### Determination of the biaxial strain in the (10-10) plane at which SiC (P3m1) attains a specified mean nearest-neighbour distance

The mean nearest-neighbour distance of SiC (P3m1) is to be brought to 1.874 Å, within 0.001 Å, by adjusting the biaxial strain in the (10-10) plane. Each run is a PET-OMat-S calculation in UPET. Results can be obtained at -1.5, -0.75, 0, +0.75 and +1.5 % and at no other setting.

A first run at 0 % gives 1.895 Å.

It is known that stretching a crystal usually moves its atoms apart. With the current value too high, the appropriate next setting is therefore −1.5 %, giving 1.874 Å. This falls within the tolerance of the target, so the search ends.